### Which of the crystals of space group P3m1 has the wanted band gap

The target is a band gap of 0.85 eV, with a tolerance of 0.09 eV, among 9 crystals of space group P3m1. Each candidate is calculated separately with SCAN in GPAW. These runs start from structures that had already been relaxed with r2SCAN. The following list gives the mean atomic mass of each candidate, known in advance.

| candidate | mean atomic mass (u) |
|---|---|
| AgAuPd2Sn | 127.3 |
| TiSi2C3 | 23.3 |
| AlGaBAs3 | 55.4 |
| YGaN2 | 46.7 |
| HfSi2C3 | 45.1 |
| Zn3HgTe2S2 | 89.5 |
| LiScS2 | 29.0 |
| GaSiCN | 31.0 |
| ZrSi2C3 | 30.6 |

Among crystals of space group P3m1, a higher mean atomic mass has mostly gone with a smaller band gap in earlier results, so the next candidate is chosen accordingly.

1. Starting with GaSiCN, the calculated band gap is 3.35 eV.
2. That is too high, so the next pick has a higher mean atomic mass: Zn3HgTe2S2, with 89.5 u. It gives 0.00 eV.
3. That is too low, so the next pick has a lower mean atomic mass: AlGaBAs3, with 55.4 u. It gives 0.54 eV.
4. Too low. The next candidate is HfSi2C3, whose mean atomic mass is lower at 45.1 u, and it gives 0.83 eV.

This is close enough to 0.85 eV, and the search ends here after four runs.